This section determines the pressure at which NaYAsBr (R3m) has a minimum optical phonon frequency of 98 cm⁻¹, within 2 cm⁻¹, using LDA in the unnamed code. For this search, the permitted settings are 0, 2, 4, 6 and 8 GPa and no others.

The first run, at 0 GPa, gives 75 cm⁻¹.

A value that is too low, from a first run at an extreme setting, leaves settings on one side only. Next in line was 4 GPa, which gave 98 cm⁻¹.

With this, the search is complete after two runs.